Finding the share of In replaced by Al that sets the volume per atom of In2CO (P3m1)

The question is at which share of In replaced by Al the volume per atom of In2CO (P3m1) reaches 10.3 Å³, within 0.3 Å³. Calculations with PBEsol in the unnamed code answer it. Runs are available only at 0, 25, 50, 75 and 100 %.

Run one is at 75 % and gives 12.4 Å³.

This is above the target. A second run at 100 % is needed to see the trend. It gives 10.5 Å³. The target of 10.3 Å³ is reached within the tolerance. The search ends here after two runs.